## Search among crystals that contain oxygen for a target band gap

The aim was to find which of 10 crystals that contain oxygen had a band gap of 7.00 eV, within 0.20 eV. The band gap was calculated for one candidate at a time with MS2 in GPAW. The structures used here had first been relaxed with r2SCAN.

The mean atomic mass was available for all candidates before the search and is shown in the following table.

\begin{tabular}{lrr}
\hline
candidate & structure & mean atomic mass (u) \\
\hline
SiO2 & P3\_221 & 20.0 \\
TaNb2VO10 & Pm & 41.3 \\
Sc2TiGeO7 & Cm & 29.3 \\
YInSi2O7 & C2 & 33.8 \\
CO2 & P3\_221 & 14.7 \\
SrTi2PbO6 & P4/mmm & 48.7 \\
MnSO4 & Cmcm & 25.2 \\
Sc3GaO6 & R3 & 30.1 \\
WPbO4 & I4\_1/a & 75.8 \\
TiSi2SnO8 & P3m1 & 29.2 \\
\hline
\end{tabular}

Candidates were chosen using a trend seen in earlier results for crystals that contain oxygen, where a higher mean atomic mass mostly came with a smaller band gap.

The search started from TiSi2SnO8, which gave 3.92 eV. This was too low, so a crystal with a lower mean atomic mass came next: CO2, with a mean atomic mass of 14.7 u. It gave 7.12 eV. This crystal met the target of 7.00 eV and was therefore the one sought.